This search looks for a crystal with a volume per atom of 23.46 Å³, within 0.60 Å³, among 14 crystals of space group C2/m. Each candidate in turn gets a PET-MAD-S 1.6 calculation in UPET 0.3.1.

Below, each candidate appears with its known mean atomic mass.

| candidate | mean atomic mass (u) |
|---|---|
| HfTi3Se8 | 79.5 |
| Cd2TeSe | 107.8 |
| ZrTi5N6 | 34.6 |
| GaIn2Sb2As | 103.0 |
| Nb2AlN3 | 42.5 |
| ZrHfCN | 73.9 |
| Cd2As2O7 | 44.2 |
| Ga6SbPTe4 | 90.1 |
| Zn2Pb3Te4Se | 134.2 |
| Cu5AuSn6 | 102.2 |
| YScBN3 | 31.1 |
| CuInS2 | 60.6 |
| Ge6Te2Se3S | 80.0 |
| GaInS3 | 56.1 |

For crystals of space group C2/m, earlier results indicate that the mean atomic mass and the volume per atom mostly rise together. The search therefore picks candidates by their mean atomic mass. First, we calculate GaInS3 and obtain 21.86 Å³. Too low, so we turn to CuInS2, whose mean atomic mass of 60.6 u is higher. It gives 17.70 Å³. The value for CuInS2 departs from the target instead of approaching it, so the mean atomic mass alone does not guide the search reliably. Further candidates follow. To bring the result up toward the target, we choose a higher mean atomic mass: Ga6SbPTe4 with 90.1 u, giving 23.33 Å³. This crystal matches the target of 23.46 Å³, so no further candidate is needed.